Calculations with LDA, run in VASP 6.6.1, are made one candidate at a time to find which of 9 crystals that contain yttrium reaches a net spin moment per atom of 1.4 μB, within 0.1 μB. For each candidate, the volume per atom is already available from earlier calculations.

| candidate | volume per atom (Å³) |
|---|---|
| DyY (WC type) | 28.82 |
| YNi2Pt3 (Cmmm) | 15.50 |
| YGa6Fe6 (Immm) | 13.08 |
| Y2Ru2O7 (Fd-3m) | 11.34 |
| DyY (R-3m) | 28.55 |
| RbYCuN2 (P-4m2) | 19.76 |
| DyY (CsCl type) | 29.21 |
| YCrO3 (R-3c) | 10.41 |
| BaYFeCuO5 (P4mm) | 11.92 |

The choice here is guided by earlier results for crystals that contain yttrium: a larger volume per atom mostly comes with a larger net spin moment per atom.

The search begins with DyY (CsCl type). Its net spin moment per atom is 2.4 μB.

This is too high, so a crystal with a smaller volume per atom is tried next: YNi2Pt3, whose volume per atom is 15.50 Å³. It gives 0.0 μB.

Too low. A larger volume per atom should help, so DyY (R-3m) (28.55 Å³) comes next and yields 2.3 μB.

Too high. A smaller volume per atom should help, so RbYCuN2 (19.76 Å³) comes next and yields 0.1 μB.

The search ends here without a match. From the results so far and the rule that guided the search, the wanted crystal should have a volume per atom between 19.76 Å³ and 28.55 Å³, but none of the untried candidates falls in that range. The closest result came from DyY (R-3m), at 2.3 μB.